I searched 14 crystals that contain boron for one with a mean nearest-neighbour distance of 2.555 Å, allowing 0.030 Å either way. The mean nearest-neighbour distance of each candidate came from a separate PBEsol calculation in Quantum ESPRESSO 7.5. For each candidate, the mean atomic mass is already known, as listed below.

| candidate | mean atomic mass (u) |
|---|---|
| BPS2O2 (C2) | 22.98 |
| BN (NiAs type) | 12.41 |
| AlBAsN (P3m1) | 31.68 |
| GaBSbAs (Pmm2) | 69.30 |
| VCd2BO6 (R3) | 38.26 |
| CaGeBN (P4/nmm) | 34.38 |
| AlRe2B2 (Cmmm) | 84.20 |
| B2AsN (R3m) | 27.64 |
| GaBAs2 (I-42d) | 57.59 |
| Ga2BAs2P (Imm2) | 55.18 |
| OsRe2B2 (P4/mbm) | 116.85 |
| InBBi2 (R3m) | 135.90 |
| CrAlB3 (Cm) | 22.28 |
| BN (wurtzite) | 12.41 |

A helpful pattern from earlier work on crystals that contain boron is that those with a higher mean atomic mass mostly have a larger mean nearest-neighbour distance. We can use that to decide which candidate to try.

For the first run I took CaGeBN, and the result is 1.855 Å. Since the value falls short, the next candidate is InBBi2, whose mean atomic mass of 135.90 u is higher. The result is 2.537 Å. That is close enough to 2.555 Å, so the search stops with this crystal.